Using PBE in GPAW 26.7.0, we calculated the formation energy of one candidate at a time, looking among 10 crystals of space group R3 for a value of -0.39 eV/atom within 0.09 eV/atom.

The table below lists the volume per atom of each candidate, taken from earlier calculations.

```json
[
  {"candidate": "Si12GeC3", "volume per atom (Å³)": 14.91},
  {"candidate": "HfZn2SiO6", "volume per atom (Å³)": 10.31},
  {"candidate": "AlGa5As6", "volume per atom (Å³)": 23.91},
  {"candidate": "Ti2MnZnO6", "volume per atom (Å³)": 10.82},
  {"candidate": "MgCdGe2O6", "volume per atom (Å³)": 10.91},
  {"candidate": "Ca3Si5Ge", "volume per atom (Å³)": 22.01},
  {"candidate": "CoNi3Sn4", "volume per atom (Å³)": 16.31},
  {"candidate": "Ti2ZnNiO6", "volume per atom (Å³)": 10.43},
  {"candidate": "HfTiNi2O6", "volume per atom (Å³)": 10.87},
  {"candidate": "Pt3PO4F3", "volume per atom (Å³)": 16.32}
]
```

The choice was guided by earlier results for crystals of space group R3: among them, a larger volume per atom mostly came with a higher formation energy. Starting with Ti2MnZnO6, we found a formation energy of -2.36 eV/atom. Since the value was below the target, the search moved to a larger volume per atom with Ca3Si5Ge, at 22.01 Å³, which gave -0.37 eV/atom. The result was within the tolerance of the target, which identified this crystal as the one sought.